We look for a crystal among 10 crystals that contain silicon with a shear modulus of 72.0 GPa, to within 5.0 GPa. Each run covers one candidate, with PET-MAD-S 1.6 in UPET.

Earlier calculations give the following volume per atom for the candidates:

```
candidate            volume per atom (Å³)
Si5Ge2C3 (C2)                      13.851
Zr3TiPt4Si4 (Pm)                   16.003
Si2GeSnO8 (C2/m)                    9.181
W2SiB (P-6m2)                      13.022
NbV8MoSi6 (I-42m)                  13.452
Cu2HgSiSe2S2 (Fmm2)                20.869
Si3Pb3N8 (R3)                      12.951
SiGeSeS3 (P1)                      24.293
Si4Ge5C (R3m)                      19.544
HfTiSi2Ge2 (C2)                    15.922
```

For crystals that contain silicon, earlier results link a larger volume per atom mostly to a lower shear modulus. The next candidate is chosen accordingly.

We start with Si5Ge2C3. Its shear modulus comes out as 106.6 GPa.

Since the value is too high, we pick Zr3TiPt4Si4, whose volume per atom is larger at 16.003 Å³. The result is 83.8 GPa.

Above target. The next candidate, Si4Ge5C, has a larger volume per atom of 19.544 Å³ and gives 53.9 GPa.

The search has ended without a match. The results so far and the search rule put the wanted volume per atom between 16.003 Å³ and 19.544 Å³, but no untried candidate falls in that range. The closest result came from Zr3TiPt4Si4, with 83.8 GPa.